### Selecting one of the crystals that contain yttrium by its mean nearest-neighbour distance

Which of 13 crystals that contain yttrium has a mean nearest-neighbour distance of 2.810 Å, within 0.030 Å? The mean nearest-neighbour distance is calculated for one candidate at a time, with PET-MAD-S 1.6 in UPET.

The mean atomic mass of each candidate is already known. It is listed below.

| candidate | structure | mean atomic mass (u) |
|---|---|---|
| YAl2GaN4 | P-42m | 33.6 |
| YZrHCl | R3m | 54.1 |
| YIr2 | cubic Laves | 157.8 |
| YGe3 | Cmcm | 76.7 |
| KYPt2As2 | Pmm2 | 111.3 |
| YSi2 | P6/mmm | 48.4 |
| YAl2InN4 | Cmmm | 39.2 |
| YIn4N5 | I4/m | 61.8 |
| KYS2 | R-3m | 48.0 |
| Y2Cl3F3 | P-6m2 | 42.6 |
| Y4Ti3SnO14 | R-3m | 38.3 |
| Y5InN6 | P2/m | 53.6 |
| YPt3 | Cu3Au type | 168.5 |

The search was guided by earlier results for crystals that contain yttrium. In these, the mean nearest-neighbour distance is mostly larger where the mean atomic mass is higher.

The first calculation, for YGe3, gives 2.606 Å. The value is too low. The search moves to a higher mean atomic mass. KYPt2As2, with 111.3 u, gives 2.672 Å. This falls short of the target. YIr2 is chosen next, since its mean atomic mass of 157.8 u is higher. The result is 2.823 Å. This crystal is therefore the one sought.